Here we search for the biaxial strain in the (010) plane that gives ZrTi3O8 (C222) a volume per atom of 11.950 Å³, within 0.020 Å³. Each run is a calculation with LDA+U in SIESTA 5.4.2. Only the settings -1.5, 0, +1.5 and +3 % can be used for the runs, so we have to pick from this list.

The first run, at 0 %, gives 12.062 Å³.

Our result is too high, so we need to move the setting. We know that stretching a crystal usually gives it more volume. That points us to -1.5 %, which gives 11.955 Å³.

This result is within the tolerance, and we are done after two runs.